Among 11 crystals that contain sodium, a crystal is sought whose band gap is 0.97 eV, within 0.10 eV. Each candidate is calculated in turn with PBE+D3(BJ), using SIESTA.

The table below lists the formation energy for each candidate, taken from earlier calculations.

```
candidate,formation energy (eV/atom)
Na6BiSb (P-6m2),-0.440
Ba2NaLiP2 (P-62m),-0.970
Ba2NaLiSb2 (P-62m),-0.981
KBa2Na3Sn2O8 (P1),-1.935
Ba2NaLiAs2 (P-62m),-1.037
NaLi3Br4 (Pm-3m),-1.859
Na2CuBr3 (P-3m1),-1.332
Na6BiAs (P-6m2),-0.432
NaAgGeS3 (P2_1),-0.604
NaPF4 (Cmcm),-2.458
Na2Se3 (Cmc2_1),-0.733
```

Earlier results for crystals that contain sodium show that those with a higher formation energy mostly have a smaller band gap. This guides the choice of candidates.

The calculation for Ba2NaLiAs2, the first candidate, gives a band gap of 0.75 eV. Since the result is too low, NaLi3Br4 is chosen next for its lower formation energy of -1.859 eV/atom. The result is 4.89 eV. As the value is above the target, Na2CuBr3 is tried next, having a higher formation energy (-1.332 eV/atom). It yields 1.76 eV. Status: no match. Wanted formation energy: between -1.332 eV/atom and -1.037 eV/atom, as inferred from the results so far and the search rule. Untried candidates in that range: none. Closest result: Ba2NaLiAs2, 0.75 eV.